# Finding the pressure at which GaAlAs2 (P3m1) reaches a target minimum direct gap

For GaAlAs2 (P3m1), the pressure is sought at which the minimum direct gap equals 0.883 eV to within 0.010 eV. The runs use PBE in GPAW. Calculations can be done at 0, 0.5, 1, 1.5 and 2 GPa and at no other setting.

The first run, at 0 GPa, gives 0.756 eV. A value that is too low at the outermost setting leaves a single direction open. The search therefore continues with 0.5 GPa and obtains 0.807 eV. Moving in the same direction, since the last step did not go far enough, the next run at 1 GPa yields 0.856 eV. By a linear estimate from the last two runs, the target lies at about 1.28 GPa. The next run is at 1.5 GPa, the nearest available setting, and gives 0.904 eV. Both 1 GPa and 1.5 GPa miss 0.883 eV, although the target lies between their results and no setting exists between them. The best available choice is 1.5 GPa, which gives 0.904 eV. A linear estimate puts the crossing near 1.28 GPa.